### Using pressure to adjust the maximum zone-centre phonon frequency without LO shift of BN (wurtzite)

The goal is a maximum zone-centre phonon frequency without LO shift of 1121.7 cm⁻¹ for BN (wurtzite), with a tolerance of 0.8 cm⁻¹. We vary the pressure and calculate each case with PBEsol in VASP 6.6.1. Runs can only be made at 0, 3, 6 and 9 GPa.

Our first run is at 9 GPa. It yields 1133.1 cm⁻¹. The first setting tried was the outermost one available. The value it produced was too high. Only one direction is left open. The next run uses 6 GPa and returns 1127.6 cm⁻¹. A linear estimate from the last two runs puts the target at about 2.8 GPa. The closest setting we can use is 3 GPa, and it gives 1122.1 cm⁻¹. At 3 GPa we obtain 1122.1 cm⁻¹, and the target is met. In total the search took three runs.